# Finding the number of layers at which Sn2SeS3 (Pm) reaches a target band gap

This workflow looks for the number of layers that brings the band gap of Sn2SeS3 (Pm) to 1.077 eV, allowing a deviation of 0.010 eV, and answers the question with PBE+D3(BJ) calculations in the unnamed plane-wave code. The available settings are 1, 2, 3 and 4 layers, and runs at any other setting are not possible.

The search begins at 4 layers, where the calculation gives 0.794 eV. With the starting setting at the edge of what is available and its result below the target, the search can only proceed in one direction. It moves to 3 layers, where the calculation returns 0.879 eV. The value approached the target but did not reach it, so the next run is made further along, at 2 layers, giving 0.919 eV. Since the last change helped but fell short, the setting is pushed further to 1 layer. The result there is 1.078 eV. This meets the target within the allowed tolerance, and the search ends with four runs in total.

For reference, the runs described so far are listed below in the order in which they were performed.

| layers | band gap (eV) |
|---|---|
| 4 | 0.794 |
| 3 | 0.879 |
| 2 | 0.919 |
| 1 | 1.078 |